The task is to find the share of P replaced by As at which Al2Ga2P3N (Cm) has a mean nearest-neighbour distance of 2.159 Å, to within 0.002 Å. I use MACE-MPA-0 in MACE 0.3.16 for the runs. Calculations can be run at 0, 33.3, 66.7, 83.3 and 100 %, but not at values in between or beyond these.

My first run is at 33.3 % and gives 2.137 Å.

That is too low, and one run does not tell me which way to go, so I make a second run at 66.7 %. It gives 2.159 Å.

With that, the target is met and no further runs are needed.